At which biaxial strain in the (110) plane does the band gap of AlAgTe2 (I-42d) reach 1.76 eV, within 0.01 eV? This is answered by calculations with r2SCAN in the unnamed plane-wave code. For this question, the available settings are -1.6, -0.8, 0, +0.8 and +1.6 % only.

A first calculation at +0.8 % gives 1.66 eV. The value is below the target. Since a single point gives no direction, a second run follows at +1.6 %. It gives 1.62 eV. The step was in the wrong direction. We go to the other side, to -0.8 %, and obtain 1.72 eV. A straight line through the last two runs reaches the target at about -1.76 %. The nearest available setting is -1.6 %, which gives 1.76 eV. This agrees with the target of 1.76 eV to within the tolerance, which ends the search after four runs.